### Which of the crystals that contain indium has the wanted minimum optical phonon frequency

Problem: which of the 10 crystals that contain indium has a minimum optical phonon frequency of 33 cm⁻¹, to within 5 cm⁻¹? The minimum optical phonon frequency is calculated with LDA in SIESTA, one candidate at a time.

From earlier calculations, the bulk moduli of the candidates are as follows.

| candidate | structure | bulk modulus (GPa) |
|---|---|---|
| In2SeS | P-3m1 | 32.97 |
| InAlSb2 | P-4m2 | 52.55 |
| In4Sb3P | P-43m | 52.17 |
| LiInTe2 | P3m1 | 27.42 |
| In2SeS | C2/m | 42.87 |
| In3AuP2Te2 | P-4m2 | 62.95 |
| InP | wurtzite | 69.53 |
| YSc2InN4 | I-4m2 | 197.78 |
| AlInO3 | R3m | 205.75 |
| In2AsP | R3m | 63.98 |

For crystals that contain indium, earlier results show the minimum optical phonon frequency is mostly higher where the bulk modulus is higher. That points the way.

Candidate 1 is InP, with a minimum optical phonon frequency of 51 cm⁻¹. Above target, so the next candidate has a lower bulk modulus. This is In4Sb3P, at 52.17 GPa, giving 42 cm⁻¹. A linear estimate from the last two results gives a bulk modulus of roughly 34.81 GPa. The closest remaining candidate is In2SeS (P-3m1), at 32.97 GPa, which gives 20 cm⁻¹. The linear estimate for the bulk modulus is about 44.32 GPa. The nearest candidate left is In2SeS (C2/m) (42.87 GPa), giving 41 cm⁻¹. Conclusion: the search, which took four runs, did not turn up a suitable crystal. By the guiding rule and the values obtained, the bulk modulus ought to lie between 32.97 GPa and 42.87 GPa. No untried candidate is in that range. The result nearest to it came from In2SeS (C2/m), at 41 cm⁻¹.